This search asks which of 12 crystals that contain bismuth reaches an effective hole mass of 1.06 mₑ, within 0.04 mₑ. We use r2SCAN+D3(BJ) in the unnamed plane-wave code and calculate one candidate at a time.

For each candidate, the band gap is known from previous calculations. These values are collected here.

| candidate | band gap (eV) |
|---|---|
| BiSbTe3 (Cm) | 0.5 |
| NbBiC2 (P6_3mc) | 0.6 |
| KTi2BiO6 (C2/m) | 2.8 |
| Bi4Te3S3 (P2/m) | 0.4 |
| Cu2Bi2SeSO2 (P4mm) | 0.8 |
| BiSb3Te6 (Pm) | 0.4 |
| BiSb2AsS6 (Cm) | 1.0 |
| TaBiC2 (P6_3mc) | 1.0 |
| Bi3SbTe6 (Cm) | 0.6 |
| Mg2BiSb3O12 (Cmm2) | 1.2 |
| LaAl2BiO6 (P4_2/mcm) | 3.4 |
| LaAl2BiO6 (P4/nbm) | 3.5 |

For crystals that contain bismuth, earlier results show that the band gap and the effective hole mass mostly rise together, so that a larger band gap goes with a larger effective hole mass. We used this trend to pick the next candidate.

1. The first candidate is Bi4Te3S3, and its effective hole mass comes out as 0.23 mₑ.
2. That lies below the target, so we move to KTi2BiO6, which has a larger band gap of 2.8 eV. The calculation gives 0.68 mₑ.
3. The result is below the target. Following the rule of thumb, we turn to a larger band gap and try LaAl2BiO6 (P4/nbm) (3.5 eV), which gives 1.05 mₑ.

So this is the crystal that was sought, and the search ends at this point.